We want the mean nearest-neighbour distance of Si3Ge2Sn (Imm2) to equal 2.475 Å, within 0.001 Å. The setting we vary is the biaxial strain in the (001) plane. Each run is a GFN1-xTB calculation in tblite. Only the following settings can be chosen for a run: -1, -0.5, 0, +0.5 and +1 %.

First we try -0.5 %. We obtain 2.463 Å. The current value is too low. Here the physics helps, since stretching a crystal usually moves its atoms apart. The next setting is therefore 0 %. It gives 2.467 Å. A straight line through the two latest points crosses the target at roughly +1.00 %. So we go to +1 %, the nearest setting. This gives 2.475 Å. That is what we wanted. The target of 2.475 Å is reached within the tolerance, and the search ends after three runs.